We determine, with PET-MAD-S 1.6+D3(BJ) calculations in UPET, the pressure that brings the lattice parameter a of CdCl2 (R-3m) to 3.692 Å within 0.007 Å. Calculations are available only at 0, 1.5, 3 and 6 GPa.

We start at 0 GPa, which gives 3.832 Å.

The value so far is too high. Since pressure usually shortens the lattice parameters, the next setting is 3 GPa, which gives 3.755 Å.

From a linear estimate through the last two points, the target lies at about 5.5 GPa. The run at the nearest available setting, 6 GPa, gives 3.694 Å.

With this result inside the tolerance, the search is complete after three runs.